Of 12 crystals that contain potassium, which reaches a minimum direct gap of 2.2 eV (tolerance 0.1 eV)? Each candidate is calculated in turn with PBEsol in VASP. Each candidate's mean atomic mass is already available:

| candidate | structure | mean atomic mass (u) |
|---|---|---|
| K2BiPCO7 | P2_1/m | 36.8 |
| KAs4ClO6 | P6/mmm | 39.2 |
| K2PtI6 | P4/mnc | 115.0 |
| CsKPtF6 | F-43m | 53.5 |
| KNaSeO4 | P-3m1 | 29.3 |
| Cs2K3LiTeO2 | P-4m2 | 61.1 |
| K2NaAlF6 | Fm-3m | 24.2 |
| CsKAgBiBr6 | F-43m | 96.8 |
| RbKLiInCl6 | F-43m | 45.9 |
| K2Hg3Ge2S8 | C2 | 72.1 |
| K2Si2O5 | I4_1/a | 23.8 |
| KHgS | C2/m | 90.6 |

For crystals that contain potassium, mean atomic mass and minimum direct gap have mostly moved in opposite directions in earlier results: a higher mean atomic mass, a smaller minimum direct gap. Candidates are picked accordingly. Starting with K2NaAlF6, the minimum direct gap comes out as 7.0 eV. A higher mean atomic mass should lower the result. Candidate K2PtI6 (115.0 u) gives 0.9 eV. A straight line through the last two results puts the target at a mean atomic mass of about 95.6 u. Nearest among those left: CsKAgBiBr6 (96.8 u), giving 2.2 eV. This crystal is the one sought. Search complete.